Search log for SnC (R3m): which biaxial strain in the (0001) plane gives a band gap of 0.73 eV, with a tolerance of 0.01 eV? Each point is a PBE calculation in the unnamed code. Only -1.5, -0.75, 0, +0.75 and +1.5 % are available as settings for the runs.

At −1.5 %, the first calculation returns 0.76 eV. With the starting run at the edge of the range and its value too high, all remaining candidates lie on one side. Result for 0 %: 0.69 eV. The target should fall at about −0.86 %, going by a straight line through the last two runs. −0.75 % is the nearest available choice and gives 0.73 eV. That is within tolerance, so the search stops here.